We search 9 crystals of three elements for a maximum atomic spin moment of 6.87 μB, allowing a deviation of 0.20 μB. The calculations, one candidate at a time, use PBE+U in VASP 6.6.1.

For every candidate the volume per atom is known from earlier calculations, and the table below summarises these values.

```
candidate	structure	volume per atom (Å³)
FeB2O4	C2/c	8.4
V2Zn3O8	Cmce	11.7
Li3FeO3	Pnma	10.2
GdMn6Ge6	P6/mmm	14.7
SrNi2O3	Pmmn	14.1
MgV2F8	I4/mmm	11.1
Rb2Mn6O7	P4_2/mnm	15.3
Mn2Tl2O3	P4_32_12	17.5
Gd6Rh4Te15	C2/m	28.4
```

Since earlier results for crystals of three elements show that those with a larger volume per atom mostly have a larger maximum atomic spin moment, we let the volume per atom guide our choice. As a first candidate we take Rb2Mn6O7, which gives 4.57 μB. The result lies below the target. Following the rule of thumb, we pick a crystal whose volume per atom is larger, namely Mn2Tl2O3 (17.5 Å³), and obtain 4.51 μB. Against our expectation, the result for Mn2Tl2O3 moved away from the target, a reminder that the volume per atom is only a rough guide. The search continues. Because the value is below the target, we look for a larger volume per atom and take Gd6Rh4Te15 (28.4 Å³). Its result is 6.91 μB. This crystal is therefore the one we were looking for, and the search ends here.